Crystals of space group P2/m: selection by minimum direct gap

The aim is to find, among 12 crystals of space group P2/m, one with a minimum direct gap of 1.628 eV within 0.100 eV. Candidates are calculated one at a time with HSE06 in VASP 6.6.1. The structures used were those relaxed previously with PBE+D3(BJ), a separate method. The mean atomic mass is already known for each candidate and is listed below.

| candidate | mean atomic mass (u) |
|---|---|
| W2SeS3 | 90.47 |
| BiSbTeSe2 | 123.26 |
| GaCuCl4 | 45.84 |
| Hf3TiS8 | 69.98 |
| TiPtSe2S2 | 77.50 |
| GeSn3O8 | 46.40 |
| ZrHf3Se8 | 104.87 |
| AuBiH4O4 | 47.40 |
| PtSnSe2S2 | 89.31 |
| Bi4Te5Se | 155.29 |
| Bi4Te3Se3 | 145.56 |
| ZrHfS4 | 66.33 |

Among crystals of space group P2/m, a higher mean atomic mass has in earlier results mostly gone with a smaller minimum direct gap. The search makes use of this.

First, TiPtSe2S2 is calculated, giving 0.799 eV. The result falls short of the target, so the search turns to a lower mean atomic mass. With AuBiH4O4, whose mean atomic mass is 47.40 u, the value is 3.728 eV. The last two results, joined by a straight line, point to a mean atomic mass near 68.98 u. The closest remaining candidate, Hf3TiS8 (69.98 u), gives 1.128 eV. By a linear estimate from the last two results, the target corresponds to a mean atomic mass of about 65.64 u. The nearest remaining candidate is ZrHfS4, at 66.33 u. It gives 1.666 eV. This crystal is the one sought, and the search ends here.